Calculations with PET-OMat-S+D3(BJ) in UPET search 10 crystals of space group Cmmm that contain nitrogen for a density of 4.5 g/cm³, within 0.1 g/cm³. One candidate is calculated at a time. For all candidates, the mean atomic mass is known in advance. The values are as follows.

| candidate | mean atomic mass (u) |
|---|---|
| Sc4AlInN6 | 33.81 |
| Al7InN8 | 25.98 |
| Al3InN4 | 31.47 |
| ScAlN2 | 24.99 |
| Ga3InN4 | 47.50 |
| Sc3InN4 | 38.21 |
| Al7GaN8 | 23.17 |
| YScInN3 | 48.45 |
| Y3InN4 | 54.70 |
| YAl7N8 | 24.36 |

The search was guided by earlier results for crystals of space group Cmmm that contain nitrogen. In these, the density is mostly higher where the mean atomic mass is higher. The search starts with Sc3InN4. The result is 5.5 g/cm³. This exceeds the target. Al3InN4 is chosen next, since its mean atomic mass of 31.47 u is lower. The result is 5.6 g/cm³. The result for Al3InN4 moved away from the target. This goes against the rule of thumb. The mean atomic mass is not all that counts. The search continues. As the last value lies above the target, Al7GaN8, with a lower mean atomic mass of 23.17 u, follows. It yields 4.6 g/cm³. This crystal is therefore the one sought.